At which biaxial strain in the (11-20) plane does the density of BaSr2Ti3O9 (P-3m1) reach 5.59 g/cm³? A deviation of 0.01 g/cm³ is allowed. The runs use PBEsol in the unnamed plane-wave code. The settings at which a calculation may be performed are restricted to -1, 0, +1 and +2 %.

The first result is 5.52 g/cm³. It comes from the run at 0 %. So far the result was too low. It is known that stretching a crystal usually lowers its density. That pointed to -1 % as the next setting. The run gave 5.60 g/cm³. The value is close enough to the target. No further runs are needed. The runs can be interpolated. They place the exact value of 5.59 g/cm³ near -0.88 %.